## Selection of a crystal with a target ionisation energy from sheets that contain hafnium

This section describes a search among 10 sheets that contain hafnium for an ionisation energy of 6.502 eV, with a tolerance of 0.030 eV. Calculations are performed with TPSS in VASP, one candidate at a time. Relaxed structures from PBE served as input for the calculations reported here.

For each candidate, the band gap obtained in earlier calculations is shown below.

| candidate | band gap (eV) |
|---|---|
| HfS2 | 1.373 |
| ZrHfSe4 | 0.587 |
| ZrHfS4 | 1.270 |
| HfSe2 | 0.693 |
| Hf2Se3S | 0.718 |
| Hf2SeS3 | 0.999 |
| HfSeS | 0.742 |
| Zr2Hf2Se3S5 | 0.854 |
| Zr2Hf2Se5S3 | 0.739 |
| ZrHfSeS3 | 0.957 |

The choice of candidates is guided by earlier results for sheets that contain hafnium, in which a larger band gap mostly goes with a higher ionisation energy. A first calculation is made for HfSe2, yielding 5.662 eV. A larger band gap is sought in the next candidate because the last result lies below the target. This leads to HfS2, with 1.373 eV, which gives 6.489 eV. With this result inside the tolerance, the crystal is identified as the one sought, after two runs.